Adjusting pressure to reach a chosen volume per atom in HfWO5 (Pmn2_1)

Task: find the pressure at which the volume per atom of HfWO5 (Pmn2_1) reached 13.19 Å³, within 0.05 Å³. Calculations were run with r2SCAN in VASP. Runs were possible only at 0, 4, 8 and 16 GPa.

Run 1 was made at 0 GPa and gave 14.20 Å³. Result too high. Because pressure lowers the volume per atom, the search moved to 4 GPa, which returned 13.90 Å³. Fitting a straight line to the last two runs gave about 13.5 GPa. The closest setting on hand, 16 GPa, was run next and gave 13.16 Å³. The search ended here, since the result was inside the tolerance. Total: three runs.